## Solving for strain along [001] under uniaxial stress: the volume per atom of GaP (zinc blende)

At which strain along [001] under uniaxial stress does the volume per atom of GaP (zinc blende) reach 19.749 Å³, within 0.006 Å³? LDA calculations in CP2K answer this. Only -0.5, 0, +0.5 and +1 % are available as settings for the runs.

The first run, at +1 %, gives 19.790 Å³. We know that stretching a crystal usually gives it more volume. With the current value too high, this points to +0.5 %, which yields 19.751 Å³. The result meets the target 19.749 Å³ within the tolerance, and we stop here after two runs.